The lattice parameter c of GaInSb2 (P3m1) is to reach 7.314 Å within 0.010 Å. The pressure needed is found by calculations with PET-OMAD-S in UPET. The available settings are limited to 0, 1.5, 3, 4.5 and 6 GPa.

First run at 4.5 GPa gives 7.199 Å. 1.5 GPa comes next, because the value is too low and pressure usually shortens the lattice parameters. It yields 7.308 Å. The search is complete after two runs, as this result lies within tolerance.